Using PBEsol in VASP 6.6.1, we go through 9 films with (010) faces that contain platinum one by one, looking for a density of states near the Fermi level of 0.817 states/eV per atom within 0.010 states/eV per atom.

From earlier calculations, the mean nearest-neighbour distance is already known for every candidate:

```json
[
  {"candidate": "Pt3TeSe4S(010)", "crystal structure": "Cm", "film": "5.7 Å", "mean nearest-neighbour distance (Å)": 2.4175},
  {"candidate": "Ni3Pt2Si5(010)", "crystal structure": "–", "film": "8 Å, Pt at the surface", "mean nearest-neighbour distance (Å)": 2.3188},
  {"candidate": "ZrPtSi2(010)", "crystal structure": "Pmc2_1", "film": "20.8 Å", "mean nearest-neighbour distance (Å)": 2.5391},
  {"candidate": "PtGe(010)", "crystal structure": "Pnma", "film": "3.7 Å", "mean nearest-neighbour distance (Å)": 2.5319},
  {"candidate": "Pt6Te5S(010)", "crystal structure": "Cm", "film": "5.8 Å", "mean nearest-neighbour distance (Å)": 2.5116},
  {"candidate": "CoPtSi2(010)", "crystal structure": "Pmc2_1", "film": "17.7 Å", "mean nearest-neighbour distance (Å)": 2.2831},
  {"candidate": "InPt4Sb(010)", "crystal structure": "C2/m", "film": "5.9 Å", "mean nearest-neighbour distance (Å)": 2.6195},
  {"candidate": "AgAuPt2(010)", "crystal structure": "C2/m", "film": "7.0 Å", "mean nearest-neighbour distance (Å)": 2.6911},
  {"candidate": "Ni2Pt2Si3Ge(010)", "crystal structure": "–", "film": "11 Å, Ge at the surface", "mean nearest-neighbour distance (Å)": 2.3573}
]
```

Earlier results for films with (010) faces that contain platinum show that those with a larger mean nearest-neighbour distance mostly have a higher density of states near the Fermi level, which helps choose where to look next.

The first candidate is Pt6Te5S(010), and its density of states near the Fermi level comes out as 0.476 states/eV per atom. That is too low, so a crystal with a larger mean nearest-neighbour distance is next: InPt4Sb(010), whose mean nearest-neighbour distance is 2.6195 Å. It gives 0.628 states/eV per atom. Too low a value calls for a larger mean nearest-neighbour distance. The candidate AgAuPt2(010), with 2.6911 Å, is calculated next and gives 0.812 states/eV per atom. With that, the crystal we were after is found, after three runs.